Choosing the pressure for a wanted lattice parameter a of FeC5O5 (C2/c)

The lattice parameter a of FeC5O5 (C2/c) should come to 11.32 Å, within 0.02 Å. Runs with HSE06+D3 in VASP search for the pressure that gives it. The only available settings are 0, 0.5, 1 and 1.5 GPa.

At 0 GPa, the first run gives 11.73 Å. The current result is too high. This points to 1 GPa, because pressure usually shortens the lattice parameters, and the run at 1 GPa gives 11.41 Å. A straight line through the two latest runs hits the target at about 1.28 GPa. At 1.5 GPa, the nearest available setting, the result is 11.32 Å. With this result inside the tolerance, the search is complete.